We search for the biaxial strain in the (001) plane that brings the mean nearest-neighbour distance of AlCo2CuO4 (C2/m) to 1.912 Å. The tolerance is 0.002 Å. All runs use PBE in VASP. Calculations can be done for -2, -1, 0, +1 and +2 % and for no other setting.

At -1 %, the first run yields 1.880 Å. The value so far is too low. We know that stretching a crystal usually moves its atoms apart. This points to 0 % as the next setting. It gives 1.892 Å. A straight line through the last two runs reaches the target at about +1.7 %. The nearest available setting is +2 %. It gives 1.911 Å. The result lies within the tolerance. No further runs are needed.